At which biaxial strain in the (111) plane does the band gap of ZnO (zinc blende) reach 0.55 eV, within 0.01 eV? Runs with PBEsol in FLEUR answer this. Runs are restricted to 0, +1.5, +3 and +4.5 %, and the search is confined to these settings.

The first run, at +3 %, gives 0.48 eV. That is too low, and one run does not show which way to go, so a second run follows at +1.5 %. It gives 0.55 eV. Since the result is within the tolerance, the search ends.